Using UPET with PET-OMat-S, we calculate the shear modulus of 10 crystals of space group I-4m2 one at a time, until one reaches 42.2 GPa within 3.0 GPa. The table below lists the volume per atom for each candidate, as known from earlier calculations.

| candidate | volume per atom (Å³) |
|---|---|
| MgHg4Se5 | 30.0 |
| Al2InAsP2 | 23.5 |
| BaFeHgAs2 | 24.6 |
| MnFeCo2 | 10.9 |
| TaMnC | 12.4 |
| Mg4CdO5 | 13.1 |
| CrMoC | 11.4 |
| GaIn2SbAs2 | 29.8 |
| TiSi2C3 | 11.4 |
| Al2InAs2N | 19.7 |

Among crystals of space group I-4m2, a larger volume per atom has mostly gone with a lower shear modulus in earlier results, and the search uses this as a guide. Starting from GaIn2SbAs2, the calculated shear modulus is 23.2 GPa. Since the result falls short, the next pick has a smaller volume per atom: BaFeHgAs2 at 24.6 Å³, yielding 16.7 GPa. Contrary to the rule of thumb, BaFeHgAs2 moved further from the target. Volume per atom alone does not decide the outcome, and we carry on. With the result too low, we turn to Al2InAs2N, which has a smaller volume per atom (19.7 Å³). Result: 35.8 GPa. Too low. Moving to a smaller volume per atom, we try Mg4CdO5 (13.1 Å³) and get 41.8 GPa. The search is therefore over: this crystal meets 42.2 GPa.